Finding the share of Hf replaced by Zr that gives HfN (rock salt) the wanted longitudinal speed of sound

I want to know at which share of Hf replaced by Zr the longitudinal speed of sound of HfN (rock salt) comes to 6.00 km/s, within 0.10 km/s. To find out, I run PET-OMat-S calculations in UPET. For this question, I am limited to 0, 25, 50, 75 and 100 %.

My first run is at 0 %. The result is 5.63 km/s. My first run used a setting at the end of the range, and its value came out too low. Only settings on one side remain, so I try 50 % next, which gives 6.37 km/s.

The linear estimate from the last two runs puts the target at about 25 %. The nearest setting I can use is 25 %, and there I get 5.98 km/s. With this I have reached 6.00 km/s within the tolerance, after three runs in all.